A screen of crystals of space group Immm that contain phosphorus for a desired density

Among 10 crystals of space group Immm that contain phosphorus, the search is for a crystal with a density of 4.956 g/cm³, within 0.100 g/cm³, and the candidates are taken one by one and calculated with PBEsol using Quantum ESPRESSO 7.5. The mean atomic mass of each candidate is already known and is listed in the table below.

| candidate | mean atomic mass (u) |
|---|---|
| Y3AsP2 | 67 |
| TaNb2P3 | 77 |
| Na9SbP2 | 33 |
| Mn3P4 | 41 |
| Na9Sb2P | 40 |
| NbPS | 52 |
| Y3Sb2P | 90 |
| Cr3P4 | 40 |
| Y3SbP2 | 75 |
| Y3As2P | 75 |

Among crystals of space group Immm that contain phosphorus, a higher mean atomic mass has mostly gone together with a higher density in earlier results, which provides a guide for the search. For the first candidate, Y3As2P, the result is 5.349 g/cm³. Since this is too high, a crystal with a lower mean atomic mass is taken next: Y3AsP2, with a mean atomic mass of 67 u, which gives 4.952 g/cm³. This crystal thus meets the target of 4.956 g/cm³, which concludes the search.